The task is to find the strain along [110] under uniaxial stress that brings the mean nearest-neighbour distance of Co4Ni5Mo3 (P4/mmm) to 2.505 Å, within 0.002 Å. Calculations with r2SCAN in VASP 6.6.1 answer it. We restrict the search to -2.25, -1.5, -0.75 and 0 %, since the setup allows runs at these settings only.

Our first run uses −2.25 % and returns 2.458 Å. The result so far is too low. Since stretching a crystal usually moves its atoms apart, the search moves to −0.75 %, which gives 2.493 Å.

The last two runs define a straight line that meets the target at roughly −0.24 %. We take 0 %, the nearest available setting, and obtain 2.505 Å. This lies within the tolerance, and the search closes after three runs.